The aim here is to find the biaxial strain in the (001) plane at which La2Ti2O7 (Cmc2_1) has a minimum direct gap of 3.593 eV, within 0.009 eV. The minimum direct gap was calculated with r2SCAN in VASP. The geometries entering these calculations come from a prior relaxation with PBE. Only the settings -2.25, -1.5, -0.75 and 0 % are accessible in these calculations.

A first run at 0 % gives 3.519 eV. Because the first run was made at an extreme setting and its value came out too low, the search can move in one direction only. With -1.5 %, the result is 3.660 eV. A straight line through the last two runs reaches the target at about -0.79 %. The nearest available setting is -0.75 %, which gives 3.595 eV. This value is close enough to the target of 3.593 eV, and no further runs are needed.